# Finding a crystal with a chosen defect formation energy among point defects in crystals that contain gallium

The defect formation energy of 9 point defects in crystals that contain gallium is to be calculated with PBEsol in the unnamed code, one candidate at a time, until one meets 3.1 eV within 0.2 eV.

For each candidate, the maximum shift of a host atom has already been calculated, and these values are collected in the following table.

```
candidate   crystal structure                                               defect  max. shift of a host atom (Å)
GaInSb2                   R3m    In-on-Ga antisite (site 1 of 2), cell of 32 atoms                            0.1
Sc2AlGaN4                 I-4                     N interstitial, cell of 33 atoms                            0.6
Li3AlGa2O6                 Cm            O vacancy (site 3 of 4), cell of 35 atoms                            0.2
Ga6Sb3As2P                 Cm           Ga vacancy (site 6 of 6), cell of 23 atoms                            0.7
Ba2NbGaO6              P4/mmm                         Nb vacancy, cell of 39 atoms                            0.4
Ga2In2AsN3                R3m  N vacancy (next to 1 Ga and 3 In), cell of 31 atoms                            0.1
Ga6SbAsP4                C222    As-on-Ga antisite (next to 4 P), cell of 48 atoms                            0.1
AlGaInSb3                  Cm                  Ga-on-In antisite, cell of 36 atoms                            0.1
Ga4InP5                   R3m            P vacancy (site 5 of 5), cell of 29 atoms                            0.8
```

Previous results for point defects in crystals that contain gallium suggest that their defect formation energy mostly rises with the maximum shift of a host atom, being higher where the maximum shift of a host atom is larger. This relation guided which candidates were tried.

Starting with the Ga vacancy in Ga6Sb3As2P, the calculated defect formation energy is 2.2 eV. The result is below the target, so the P vacancy in Ga4InP5, with a larger maximum shift of a host atom of 0.8 Å, is calculated next and gives 3.1 eV. Since this result lies within the tolerance, the crystal is the one sought, and no further candidates were needed.